# A target ionisation energy among films with (010) faces that contain nitrogen

We have 16 films with (010) faces that contain nitrogen and want the one whose ionisation energy is 5.2 eV, within 0.1 eV. Each candidate gets its own PBEsol calculation in GPAW, one after another.

Earlier calculations provide the band gap for all of the candidates, collected in this table:

| candidate | crystal structure | film | band gap (eV) |
|---|---|---|---|
| Si2CN4(010) | P2_1/m | 6.9 Å | 0.9 |
| BaCSNCl(010) | P2_1/m | 9.2 Å | 4.0 |
| YSc2In2N5(010) | Immm | 7.0 Å | 0.8 |
| ZnGeN2(010) | Pna2_1 | 16.0 Å | 1.6 |
| RbC2N3(010) | Pbcm | 9.8 Å | 4.4 |
| InAlN2(010) | Pna2_1 | 6.6 Å | 1.3 |
| YIn2N3(010) | Immm | 9.6 Å | 0.5 |
| GeSnN2(010) | Ima2 | 7.7 Å | 1.2 |
| AlBN2(010) | Pmc2_1 | 20.1 Å | 2.0 |
| HfWN2O2(010) | Pc | 5.0 Å | 2.4 |
| Al5InN6(010) | C2/m | 13.3 Å | 0.4 |
| Sc2AlIn3N6(010) | C2/m | 14.4 Å | 0.4 |
| Cd3HgGe4N8(010) | – | 14 Å, Hg at the surface | 1.0 |
| Al3InN4(010) | Cm | 6.4 Å | 1.8 |
| Ge2SiN4(010) | P2_1/m | 6.1 Å | 1.4 |
| CsCNO(010) | Pnma | 9.6 Å | 4.4 |

We lean on earlier results for films with (010) faces that contain nitrogen here, which show that those with a larger band gap mostly also have a higher ionisation energy.

The first candidate is Ge2SiN4(010), with an ionisation energy of 6.3 eV.

We're above the target, so we pick Sc2AlIn3N6(010), whose band gap of 0.4 eV is smaller. That gives 3.9 eV.

Drawing a straight line through the last two points, the target should sit near a band gap of 0.9 eV. The closest remaining candidate is Si2CN4(010), at 0.9 eV, which gives 5.2 eV.

That matches the target of 5.2 eV, so this is the crystal the search was after.